We want the volume per atom of SiGeN2O (Cc) to come to 12.935 Å³, give or take 0.020 Å³, by changing the biaxial strain in the (001) plane. Each run is a calculation with PBEsol in Quantum ESPRESSO. Only the following settings are available for runs: 0, +0.5, +1 and +1.5 %.

The run at +1 % comes first and gives 13.121 Å³. Our current result is too high. We know that stretching a crystal usually gives it more volume, and this tells us to move to 0 %. There the value is 12.893 Å³. The results at 0 % and +1 % bracket the target. A run at +0.5 %, between the two, yields 13.002 Å³. No setting meets the target of 12.935 Å³. Its value lies between the results for the neighbouring settings 0 % and +0.5 %, but both miss the tolerance. The nearer one is 0 %, which gives 12.893 Å³. Interpolating linearly between them, the target would be reached at about +0.19 %.

The following table gathers each run mentioned above, arranged in the order in which it was made.

```
strain (%)  volume per atom (Å³)
1                         13.121
0                         12.893
0.5                       13.002
```